Finding a target defect formation energy among gallium vacancies

The question was which of 10 gallium vacancies had a defect formation energy of 1.828 eV, within 0.300 eV. We calculated the defect formation energy one candidate at a time, with PET-OMat-S in UPET.

Earlier work had computed the outward shift of the neighbours for all candidates. The values follow.

```
candidate    crystal structure                                                defect  mean outward shift of neighbours (Å)
Ga2InN3                     Cm            Ga vacancy (site 1 of 4), cell of 23 atoms                                  0.22
Ga2FeSe4                 P-42m                          Ga vacancy, cell of 27 atoms                                 -0.11
Ba2GaSnP                P2_1/m                          Ga vacancy, cell of 29 atoms                                 -1.92
AlGaO3                     R32                          Ga vacancy, cell of 39 atoms                                  0.15
Ga3In2Sb5                  R3m            Ga vacancy (site 2 of 3), cell of 29 atoms                                 -0.26
Al3GaO6                     R3                          Ga vacancy, cell of 39 atoms                                  0.13
Ga3NO3                    R-3m            Ga vacancy (next to 6 O), cell of 27 atoms                                  0.18
AlGa                        Pm  Ga vacancy (next to 9 Al and 3 Ga), cell of 31 atoms                                 -0.06
Al3Ga3As4P2               P3m1            Ga vacancy (site 2 of 3), cell of 35 atoms                                 -0.22
Ga3InO6                     R3            Ga vacancy (site 2 of 3), cell of 39 atoms                                  0.20
```

Among gallium vacancies, a larger outward shift of the neighbours had mostly gone with a higher defect formation energy in earlier results. We used this to choose. The Ga vacancy in Ga3InO6 was calculated first. The defect formation energy was 8.318 eV. Above the target. A crystal with a smaller outward shift of the neighbours was needed. We took the Ga vacancy in Ga3In2Sb5 (-0.26 Å), which gave 1.915 eV. That was within the tolerance, so this crystal was the one sought. No more crystals were tried.